Out of 12 crystals that contain cadmium, one with a band gap of 1.41 eV is wanted, within 0.06 eV. The band gap of each candidate is calculated separately, with HSE06 in VASP. The crystal structures had been relaxed with r2SCAN before these calculations were run. The following table gives the mean atomic mass of every candidate. These values are known beforehand.

```
candidate    structure  mean atomic mass (u)
ZnCd5Te4Se2       P3m1                 108.0
Cd2TeSe          I-42d                 107.8
Mg2Cd4Se3S3       P3m1                  69.3
ZnCdO2              Cm                  52.4
ZnCd3O4          P-43m                  58.3
CdSiP2           I-42d                  50.6
Zn3CdS4          P-43m                  54.6
Mg2ZnCdO4           Pm                  36.3
Cd8Te3Se4S        P3m1                 101.9
Zn3CdSe4          Pmm2                  78.1
ZnCd3S4           P3m1                  66.4
BeCd4Se5           I-4                  85.4
```

Earlier results for crystals that contain cadmium show that those with a higher mean atomic mass mostly have a smaller band gap. This guides the choice of candidates. First, Mg2ZnCdO4 is calculated, giving 2.71 eV. That is too high. A candidate with a higher mean atomic mass is needed, so Zn3CdSe4 (78.1 u) comes next and gives 2.10 eV. Since the value is too high, the next choice is Cd2TeSe, with a higher mean atomic mass of 107.8 u. The result is 1.43 eV. The result lies within the tolerance, which makes this the crystal the search set out to find.